## Finding the share of Hf replaced by Zr that gives Hf3TiS8 (single layer) the right mean nearest-neighbour distance

Calculations with SevenNet-0 in SevenNet 0.13.0 are used to track down the share of Hf replaced by Zr at which the mean nearest-neighbour distance of Hf3TiS8 (single layer) comes to 2.4998 Å, allowing a margin of 0.0006 Å. Runs are available at 0, 33.3, 66.7 and 100 % and at no other settings.

The search begins at 33.3 %, where the result is 2.5016 Å. Since the value is too high and the direction is not yet known, a second run is made at 100 %. It yields 2.5110 Å. Since the last step led in the wrong direction, the next calculation goes to the opposite side, at 0 %, and yields 2.4998 Å. The result sits close enough to the target to count as a hit, and the search finishes after three runs.